A wanted maximum atomic spin moment sought among crystals that contain lead

Calculations with PBE+U in GPAW 26.7.0 are made for one candidate at a time, to find which of 8 crystals that contain lead has a maximum atomic spin moment of 3.62 μB within 0.10 μB. Structures relaxed previously with PBEsol were used for these calculations.

The density of states near the Fermi level of each candidate is known from earlier calculations and is listed below.

```
candidate  structure  DOS within 0.2 eV of the Fermi level (states/eV per atom)
CdFePb2O4       Pmmm                                                       0.09
VPb2SbO6        Amm2                                                       0.14
CaVPbO4         I4mm                                                       0.17
ZnCu2PbO4      P-3m1                                                       0.86
NbFePb2O6     P4/mmm                                                       0.03
CaFePb2O4       Pmmm                                                       0.07
Fe2SnPbO6      Fm-3m                                                       0.28
CuWPb2O6       Fm-3m                                                       0.19
```

Earlier results for crystals that contain lead indicate that a higher density of states near the Fermi level mostly comes with a smaller maximum atomic spin moment, and the candidates are chosen with this in mind.

As the first candidate, VPb2SbO6 is calculated, and its maximum atomic spin moment comes out as 1.70 μB.

As the value is too low, NbFePb2O6 is calculated next, its density of states near the Fermi level being lower at 0.03 states/eV per atom. The result is 4.16 μB.

A density of states near the Fermi level of about 0.05 states/eV per atom is estimated for the target by a straight line through the last two points. CaFePb2O4, with 0.07 states/eV per atom, comes nearest and yields 3.56 μB.

This crystal matches the target of 3.62 μB, and the search is stopped.